Which biaxial strain in the (0001) plane brings the strain normal to the plane of TaNbCN (P-6m2) to 0.44 %? We accept results within 0.08 %. Each run is done with UPET at the PET-MAD-S 1.6 level. Runs can be done at -2, -1, +1 and +2 % and nowhere else. Any answer has to come from one of these settings.

Run 1 is at -2 % and gives 0.87 %.

So far the result is too high. From physics, a crystal that is stretched in a plane usually gets thinner across it. The next setting is chosen on the side this points to. -1 % gives 0.42 %.

That is close enough to 0.44 %. We stop after two runs.